Using PET-OMAD-S in UPET, we calculate the shear modulus of 13 crystals that contain tantalum one at a time until one reaches 97 GPa, within 6 GPa.

The following table gives the volume per atom of every candidate, as found in earlier calculations.

\begin{tabular}{lrr}
\hline
candidate & structure & volume per atom (Å³) \\
\hline
TaW2Si3 & Cm & 14.7 \\
Ta2NbN3 & R32 & 10.6 \\
TaVN2 & P31m & 10.2 \\
TiTaMo2 & Heusler & 15.8 \\
TaNbSbPS2 & Pm & 18.7 \\
Ta3WS8 & Cmmm & 19.1 \\
Ta3NbN4 & C2 & 10.7 \\
TaNb5N6 & Cm & 10.4 \\
Ti3TaAl8 & Cm & 15.6 \\
Ti3TaSi3Ge & Pm & 14.9 \\
Ta2AgRu & I4/mmm & 16.0 \\
Ta3Pt4 & I4/mmm & 16.2 \\
TaNbW2S8 & Cmmm & 18.8 \\
\hline
\end{tabular}

For crystals that contain tantalum, earlier results indicate that the volume per atom and the shear modulus mostly move in opposite directions, with a larger volume per atom going with a lower shear modulus. We let this guide the search.

Ta3WS8 is calculated first, and its shear modulus is 38 GPa. The result is too low, so we pick Ta2AgRu, which has a smaller volume per atom of 16.0 Å³. Its calculation gives 43 GPa. Since the result is below the target, we turn to a crystal with a smaller volume per atom, namely TaW2Si3 (14.7 Å³). It gives 119 GPa. On a straight line through the last two points, the target corresponds to a volume per atom of about 15.1 Å³. We therefore take Ti3TaSi3Ge, whose volume per atom of 14.9 Å³ is the closest left, and obtain 94 GPa. The search is thus finished after four runs, since this crystal is the one we set out to find.